Finding the share of In replaced by Al that gives In (I4/mmm) the wanted product of resistivity and mean free path

So here's the problem: for In (I4/mmm), what share of In replaced by Al gives a product of resistivity and mean free path of 6.623 ×10⁻¹⁶ Ω m², to within 0.070 ×10⁻¹⁶ Ω m²? We'll work it out with PBEsol calculations in VASP. The set of possible runs is limited to 0, 25, 50, 75 and 100 %.

Starting at 75 %, the result is 5.257 ×10⁻¹⁶ Ω m².

That's under the target, and a single run doesn't show the direction. So we try 25 %, and that gives 6.589 ×10⁻¹⁶ Ω m². Since this is within the tolerance of the target value, there is no need for another run.